Which of the crystals of three elements has the wanted effective electron mass?

Using PBE in GPAW, we calculate the effective electron mass of 16 crystals of three elements one at a time until one comes to 0.46 mₑ, within 0.03 mₑ.

The table below gives the band gap for each candidate, as obtained in earlier calculations.

```
candidate              band gap (eV)
Ge2TeS3 (C2)                   1.571
CuAuI2 (P3m1)                  0.304
Li2HgI4 (I-4)                  2.101
Mg3Cd5Te8 (Pm)                 1.134
HfNiSi (half-Heusler)          0.695
CaCN2 (R-3m)                   3.605
Cd4PbSe5 (Imm2)                1.171
ScGaO3 (R3m)                   1.930
Hf2GeN4 (Imma)                 0.901
MgZn5O6 (P31m)                 1.140
Zr2HfO6 (P-3m1)                3.391
Ca3MgS4 (Pm-3m)                1.912
TiSiO4 (R-3m)                  3.268
NaCrSe2 (R-3m)                 0.794
Al2SbAs (Pmc2_1)               0.879
SiP2O7 (P6_3/m)                5.715
```

Within crystals of three elements, earlier results show the band gaps and effective electron masses mostly rising together, with a larger band gap usually meaning a larger effective electron mass. This is what guides our choice. Starting with CuAuI2, we get 0.07 mₑ. Since this falls short, the next candidate should have a larger band gap. We take ScGaO3, with 1.930 eV, and get 0.28 mₑ. A straight line through the last two results puts the target at a band gap of about 3.324 eV. Of the candidates left, TiSiO4 comes nearest (3.268 eV), and it gives 1.26 mₑ. Going by a linear estimate through the last two results, the target lies at a band gap near 2.176 eV. Among the remaining crystals, Li2HgI4 is closest with 2.101 eV, and it gives 0.47 mₑ. With this result inside the tolerance, the search has found its crystal after four runs.